# Selecting from crystals of space group P-31m by their volumes per atom

Which of 13 crystals of space group P-31m has a volume per atom of 10.8 Å³, within 0.2 Å³? To find out, the volume per atom is calculated with PBEsol in SIESTA 5.4.2 for one candidate at a time.

The table below lists the mean atomic mass of each candidate, which is already known.

<table>
<tr><th>candidate</th><th>mean atomic mass (u)</th></tr>
<tr><td>BaNb2O6</td><td>46.57</td></tr>
<tr><td>SrPd2O6</td><td>44.05</td></tr>
<tr><td>PbSb2O6</td><td>60.75</td></tr>
<tr><td>BaSb2O6</td><td>52.98</td></tr>
<tr><td>SrBi2O6</td><td>66.84</td></tr>
<tr><td>CdAs2O6</td><td>39.81</td></tr>
<tr><td>Li2NbF6</td><td>24.53</td></tr>
<tr><td>MnAs2O6</td><td>33.42</td></tr>
<tr><td>W2C</td><td>126.56</td></tr>
<tr><td>Ta2PbO6</td><td>73.90</td></tr>
<tr><td>SrPt2O6</td><td>63.75</td></tr>
<tr><td>SrNi2O6</td><td>33.44</td></tr>
<tr><td>SrSb2O6</td><td>47.46</td></tr>
</table>

Within crystals of space group P-31m, earlier results show the volume per atom mostly rising as the mean atomic mass does, so that a higher mean atomic mass points to a larger volume per atom. This guides the selection.

Calculated first, SrPt2O6 has a volume per atom of 13.8 Å³.

With the last value too high, Li2NbF6 is taken next, as its mean atomic mass (24.53 u) is lower. The calculation yields 10.9 Å³.

The crystal sought is therefore this one, found within the tolerance of the target after two runs.